Among 12 sheets that contain hafnium, a work function of 4.603 eV, within 0.060 eV, is sought. Each candidate is calculated in turn with PBEsol in Quantum ESPRESSO 7.5. The mean nearest-neighbour distance of each candidate, known from earlier calculations, is listed below.

```
candidate  mean nearest-neighbour distance (Å)
HfTe2                                    2.863
HfNbS4                                   2.478
HfTaTe2S2                                2.589
HfTiSe2S2                                2.488
HfWS4                                    2.435
HfNbSe4                                  2.607
HfTaSe2S2                                2.514
ZrHfTiSe6                                2.586
HfMoS4                                   2.434
HfTeS                                    2.637
HfNbTe4                                  2.812
HfTeSe                                   2.722
```

The choice is guided by earlier results for sheets that contain hafnium: a larger mean nearest-neighbour distance usually comes with a smaller work function. The first candidate is HfTeS, with a work function of 4.964 eV. This is too high, so the next candidate has a larger mean nearest-neighbour distance: HfTeSe, with 2.722 Å. It gives 4.805 eV. The last two results, joined by a straight line, suggest a mean nearest-neighbour distance of about 2.830 Å. The nearest candidate still available is HfNbTe4 at 2.812 Å. It gives 4.564 eV. That is close enough to the target, and this crystal is the one looked for.